We want to find the biaxial strain in the (0001) plane at which TaMoSe3S (P3m1) has an in-plane stress of -2.23 GPa, give or take 0.20 GPa. To do so, we run calculations with PBE+D3(BJ) in VASP. Only the following settings can be computed: -1, -0.5, +0.5 and +1 %.

The search opens at +1 %, with a result of 2.19 GPa. The value so far is too high. Since more stretching needs more tensile stress, the next setting to try is +0.5 %, on the side this points to. It gives 1.12 GPa. If the result changed in a straight line, the target would lie at about -1.07 %. The run at -1 %, the nearest available setting, gives -2.32 GPa. The value now falls within the accepted range around the target, so the search is complete after three runs.